A search through crystals of 5 elements for a given mean nearest-neighbour distance

One of 10 crystals of 5 elements is wanted with a mean nearest-neighbour distance of 1.9452 Å, within 0.0200 Å. Candidates are calculated one at a time with PET-MAD-S 1.6+D3(BJ), using UPET 0.3.1.

What is known beforehand is the mean atomic mass of each crystal, listed in the table below.

| candidate | mean atomic mass (u) |
|---|---|
| Al2Cu2TeSeS2 (P1) | 56.5 |
| Y2AlGa3In2N8 (Pm) | 47.2 |
| Ga2In2Sb2AsP (P1) | 89.8 |
| La6Ag2SiGeS14 (P3) | 66.6 |
| Al2Ga3SbAs3N3 (P31m) | 54.3 |
| Mg2Cd2Te2SeS (Pmm2) | 80.0 |
| NaLiHfMoO6 (R3) | 40.0 |
| NaLiZrMoO6 (R3) | 31.3 |
| CaCu2SiSeS3 (Cm) | 46.3 |
| AlGa3In2AsP5 (P1) | 58.0 |

The choice is guided by a trend seen in earlier results for crystals of 5 elements: those with a higher mean atomic mass mostly have a larger mean nearest-neighbour distance as well.

1. The calculation begins with Al2Ga3SbAs3N3 and returns 2.0892 Å.
2. Being too high, the result points towards a lower mean atomic mass, so CaCu2SiSeS3 is tried next. Its mean atomic mass is 46.3 u, and it yields 2.2573 Å.
3. Contrary to the rule of thumb, CaCu2SiSeS3 lands further from the target, a reminder that the mean atomic mass does not tell the whole story. The search continues from here. Since the value is above the target, the search moves to a crystal with a lower mean atomic mass, namely NaLiZrMoO6 (31.3 u), which gives 1.9570 Å.

This result is close enough to the target of 1.9452 Å, which makes this crystal the one sought.